**Finding the biaxial strain in the (001) plane at which CeO2 (fluorite) reaches a given density**

Aim: find the biaxial strain in the (001) plane at which CeO2 (fluorite) has a density of 7.014 g/cm³ (tolerance 0.010 g/cm³). Method: optB88-vdW, run in CP2K 2026.2. Only -2.4, -1.6, -0.8 and 0 % can be run, and nothing else is available.

Began at 0 % and got 6.846 g/cm³. The result is too low, and stretching a crystal usually lowers its density. Moved to −1.6 % accordingly, which gives 7.012 g/cm³. That meets the target of 7.014 g/cm³ within tolerance. No further runs needed.